The task is to find, among 15 films with (001) faces, one whose surface energy equals 1.9 J/m² within 0.1 J/m². Each candidate is calculated in turn with VASP 6.6.1 at the r2SCAN level.

For each candidate, the mean nearest-neighbour distance from earlier calculations is given in the table below.

| candidate | crystal structure | film | mean nearest-neighbour distance (Å) |
|---|---|---|---|
| NaCO2(001) | P2_1/c | 15.6 Å | 1.52 |
| TiTa2C3(001) | Immm | 18.7 Å | 2.17 |
| InAs(001) | Pa-3 | 11.3 Å | 2.60 |
| NiAuSn(001) | I4/mmm | 18.8 Å | 2.67 |
| Cd3Se2S(001) | Immm | 5.9 Å | 2.74 |
| MgS(001) | rock salt | 10.4 Å | 2.55 |
| ScNbO4(001) | P2/c | 7.6 Å | 1.92 |
| HfN(001) | rock salt | 6.7 Å | 2.19 |
| OsS2(001) | Pa-3 | 11.2 Å | 2.25 |
| Ta4InTe4Se4(001) | F-43m | 16.5 Å | 2.61 |
| RuAs(001) | Pnma | 9.5 Å | 2.45 |
| PbTe(001) | rock salt | 9.7 Å | 3.17 |
| BeO(001) | P4_2/mnm | 8.1 Å | 1.57 |
| NaSbO2(001) | C2/c | 10.9 Å | 2.05 |
| CaSe(001) | rock salt | 8.8 Å | 2.93 |

In earlier results for films with (001) faces, the mean nearest-neighbour distance and the surface energy mostly change in opposite directions: a larger mean nearest-neighbour distance is accompanied by a lower surface energy. The choice of candidates follows this trend. The search is begun with MgS(001), for which 0.5 J/m² is obtained. As the value lies below the target, NaSbO2(001) is selected, having a smaller mean nearest-neighbour distance of 2.05 Å. It gives 0.5 J/m². Too low a value calls for a smaller mean nearest-neighbour distance, and NaCO2(001), with 1.52 Å, is calculated next, yielding 1.9 J/m². This is the crystal that was sought, and the search ends after three runs.